We want to find which of 8 crystals of space group P6_3mc has a formation energy of -0.412 eV/atom, within 0.050 eV/atom. We calculate the formation energy for one candidate at a time with optB88-vdW in SIESTA. The following table shows the mean nearest-neighbour distance of the candidates, which earlier calculations provide.

| candidate | mean nearest-neighbour distance (Å) |
|---|---|
| MoN | 2.16 |
| NbSiC2 | 1.98 |
| VAlO4 | 1.72 |
| Zn2SeS | 2.40 |
| AlGa2As3 | 2.50 |
| AlGa2N3 | 1.94 |
| AlGa2P3 | 2.40 |
| AlSbO4 | 1.78 |

To choose the next candidate, I rely on earlier results for crystals of space group P6_3mc: those with a larger mean nearest-neighbour distance mostly have a higher formation energy. For the first candidate, AlGa2P3, we obtain -0.517 eV/atom. To raise the result, we look for a crystal with a larger mean nearest-neighbour distance. AlGa2As3, at 2.50 Å, gives -0.431 eV/atom. The search stops here, after two runs, because this crystal meets the target closely enough.